### Selecting among crystals of three elements by minimum direct gap

Among 9 crystals of three elements, we want the one whose minimum direct gap lies within 0.10 eV of 3.08 eV. We calculate the minimum direct gap for one candidate at a time with LDA, using VASP.

The table below lists the formation energy of each candidate, taken from earlier calculations.

| candidate | structure | formation energy (eV/atom) |
|---|---|---|
| InAlN2 | I-42d | -0.94 |
| Ba2Cl2O | Ibam | -2.89 |
| La2Si3O9 | P6_3/m | -3.46 |
| RbGaF4 | I-4m2 | -2.84 |
| HgPbS2 | R3m | -0.26 |
| ZrGeO4 | R-3m | -2.60 |
| YGa2N3 | P2_1/m | -0.88 |
| MgZn3O4 | C2/m | -2.00 |
| Sc2AlN3 | P-3m1 | -2.03 |

We rely on a trend seen earlier for crystals of three elements: where the formation energy is higher, the minimum direct gap is mostly smaller. This helps decide which candidate comes next. Starting with La2Si3O9, we obtain 4.56 eV. Too high. We move to a crystal with a higher formation energy, namely ZrGeO4 (-2.60 eV/atom), which gives 2.00 eV. According to a straight line through the two most recent results, the target corresponds to a formation energy of about -2.96 eV/atom. The candidate closest to this value is Ba2Cl2O, with -2.89 eV/atom, and it produces 3.07 eV. This is close enough to the target, and the search among the candidates ends here after three runs.